A prescribed strain normal to the plane for La3Y3TaNbO14 (P1) and the biaxial strain in the (001) plane required to reach it

The following question is considered: at which biaxial strain in the (001) plane is a strain normal to the plane of -0.454 % obtained for La3Y3TaNbO14 (P1), within 0.090 %? It is answered by calculations with SevenNet-0 in SevenNet. The settings open to calculation are restricted to -1.6, -0.8, +0.8 and +1.6 %.

A first calculation is made at -1.6 %, giving 0.947 %. The value obtained so far is too high. Since a crystal that is stretched in a plane usually gets thinner across it, the next run is made at -0.8 %, which gives 0.476 %.

A linear estimate from the last two runs places the target at about +0.78 %. The run is therefore made at +0.8 %, the nearest available setting, and yields -0.470 %. The deviation from the target of -0.454 % is within the tolerance, so the search stops here, after three runs in all.